### Target maximum gap near the Fermi level: a search among strontium-doped crystals that contain oxygen

Search over 11 strontium-doped crystals that contain oxygen. Target maximum gap near the Fermi level: 2.76 eV within 0.05 eV. Each candidate is a separate PBEsol calculation in the unnamed code. Earlier calculations give the change in volume per atom for every candidate. These values are listed here.

```
candidate   crystal structure                      defect  change in volume (%)
La3NbO7                  Pnma  Sr-doped, cell of 44 atoms                   0.2
ZrTi2Pb3O9                 Pm  Sr-doped, cell of 30 atoms                  -1.0
Ba2ZrO4                I4/mmm  Sr-doped, cell of 35 atoms                  -0.8
Ba2ZrTiO6                Amm2  Sr-doped, cell of 40 atoms                  -0.6
LaLuY2O6                   Pm  Sr-doped, cell of 30 atoms                   2.7
Ca2NbBiO6                Amm2  Sr-doped, cell of 40 atoms                   0.5
BaCaTi2O6                Amm2  Sr-doped, cell of 40 atoms                  -2.2
ZrO2                   P2_1/c  Sr-doped, cell of 24 atoms                   5.4
K3TaO8                  I-42m  Sr-doped, cell of 24 atoms                  -1.3
LaN3O6                    R3m  Sr-doped, cell of 50 atoms                   0.7
Ba2LaNbO6                C2/m  Sr-doped, cell of 40 atoms                   0.2
```

Among strontium-doped crystals that contain oxygen, a larger change in volume per atom mostly goes with a larger maximum gap near the Fermi level. This is known from earlier results. The search uses it to pick candidates.

Sr-doped Ba2LaNbO6 is calculated first. It gives 3.13 eV. The value is too high, so the search moves to a smaller change in volume per atom. Sr-doped ZrTi2Pb3O9 has -1.0 %, and its result is 2.18 eV. Linear estimate: change in volume per atom about -0.3 %. Closest left: Sr-doped Ba2ZrTiO6, at -0.6 %. Value: 2.78 eV. The target was 2.76 eV. This crystal meets it. No further candidates are needed.